To find a Young's modulus of 17 GPa, within 4 GPa, among 9 crystals of space group Pbam, we calculate the Young's modulus of single candidates in turn, with MACE-MPA-0 in MACE 0.3.16. We start from values of volume per atom that were already calculated for every candidate:

| candidate | volume per atom (Å³) |
|---|---|
| Ca2GeO4 | 12.275 |
| Ca2SnO4 | 13.505 |
| Nb2O5 | 17.719 |
| Nb2Se5 | 29.761 |
| Al2Ga2Bi2S9 | 23.612 |
| HfCd2O4 | 13.595 |
| Zn2SiO4 | 9.533 |
| Ca2PbO4 | 14.309 |
| Zn2SnO4 | 12.103 |

We let earlier results for crystals of space group Pbam guide the choice. In those, a larger volume per atom mostly came with a lower Young's modulus.

Starting with Al2Ga2Bi2S9, we obtain 53 GPa. This is too high, so we turn to a crystal with a larger volume per atom: Nb2Se5, whose volume per atom is 29.761 Å³. It gives 15 GPa. This crystal meets the requirement, which completes the search.